Target: a formation energy of -0.8086 eV/atom, within 0.0200 eV/atom, among 11 crystals of space group Pm that contain sulfur. Each candidate is calculated in turn with PBE+D3(BJ) in the unnamed code.

Values of volume per atom from earlier calculations are given for each candidate in the table below.

| candidate | volume per atom (Å³) |
|---|---|
| W2Mo2SeS7 | 17.691 |
| ZrHfSn2S8 | 22.341 |
| WMoSe2S2 | 18.596 |
| Sn2SeS3 | 23.415 |
| NbMo3S8 | 17.753 |
| In8Se5S3 | 28.405 |
| WSeS | 18.640 |
| TiPtSe2S2 | 19.422 |
| TiW3Te4S4 | 21.343 |
| Sn4TeSeS6 | 24.232 |
| Bi4SeS5 | 25.957 |

The choice was guided by earlier results for crystals of space group Pm that contain sulfur: where the volume per atom is larger, the formation energy is mostly higher as well.

The first candidate is TiW3Te4S4, with a formation energy of -0.5307 eV/atom.

The value lies above the target. A smaller volume per atom is therefore sought, and W2Mo2SeS7, at 17.691 Å³, gives -0.9421 eV/atom.

A linear estimate from the last two results places the target near a volume per atom of 18.876 Å³. The closest remaining candidate, WSeS at 18.640 Å³, gives -0.7561 eV/atom.

A straight line through the last two results puts the target at a volume per atom of about 18.372 Å³. Of those left, WMoSe2S2 comes nearest (18.596 Å³) and gives -0.8008 eV/atom.

With this, a crystal matching the target of -0.8086 eV/atom is identified. The search ends here.